I want the strain along [0001] under uniaxial stress at which Zn2TeSe (R3m) has a mean nearest-neighbour distance of 2.5042 Å, to within 0.0010 Å. To find it, I run r2SCAN calculations in VASP. The settings available to me are 0, +1, +2 and +3 %, and nothing in between.

I start at +2 %, which gives 2.5163 Å. With the value too high, I use the fact that stretching a crystal usually moves its atoms apart and pick 0 % next. This gives 2.5037 Å. This is within the tolerance, so the search ends here after two runs.